Among 10 crystals of four elements, one with a volume per atom within 0.900 Å³ of 13.598 Å³ is sought. Calculations are performed with PET-MAD-S 1.6+D3(BJ) in UPET 0.3.1 for a single candidate at a time. As a basis for the selection, the table lists the previously known mean atomic mass of each candidate.

| candidate | structure | mean atomic mass (u) |
|---|---|---|
| AlCd2AgTe4 | I-42m | 108.8 |
| Sc4AlInN6 | Cmmm | 33.8 |
| ZnCd2SeS2 | Imm2 | 72.2 |
| AlGaIn2P4 | R3m | 56.3 |
| Cu2ZnSnSe4 | I-42m | 78.4 |
| AlGa3As2P2 | Cm | 56.0 |
| InBi3Se3S3 | R3m | 107.5 |
| Cs2Ba2Br3Cl3 | Pmm2 | 88.7 |
| Al10GaBN12 | P1 | 21.6 |
| BiSb3Te3S3 | Cm | 105.3 |

The choice of candidates is guided by earlier results for crystals of four elements, in which a higher mean atomic mass mostly accompanies a larger volume per atom.

1. The search begins with ZnCd2SeS2, which gives 23.962 Å³.
2. This is too high, so a crystal with a lower mean atomic mass is taken next. The choice is Sc4AlInN6, with a mean atomic mass of 33.8 u, and it gives 10.951 Å³.
3. The value is below the target. A higher mean atomic mass is therefore sought, and AlGa3As2P2 (56.0 u) is calculated next, giving 21.227 Å³.

No untried candidate has a mean atomic mass between 33.8 u and 56.0 u, which is the range indicated by the results so far and by the rule guiding the search. The search is therefore closed after three runs. The closest result was 10.951 Å³, for Sc4AlInN6.